The question is at which share of Be replaced by Ru the density of states near the Fermi level of TiBe (CsCl type) reaches 0.29 states/eV per atom, within 0.01 states/eV per atom. Calculations with PBEsol in VASP answer it. Calculations are available only at 25, 50, 75 and 100 %, so the answer must be chosen from these settings.

At 50 %, the starting point, the result is 0.49 states/eV per atom. The value is above the target. As a single point gives no direction, the next run is at 75 %, which yields 0.38 states/eV per atom. A linear estimate places the target at about 95 %. At 100 %, the nearest available setting, the result is 0.29 states/eV per atom. With this result inside the tolerance, the search stops.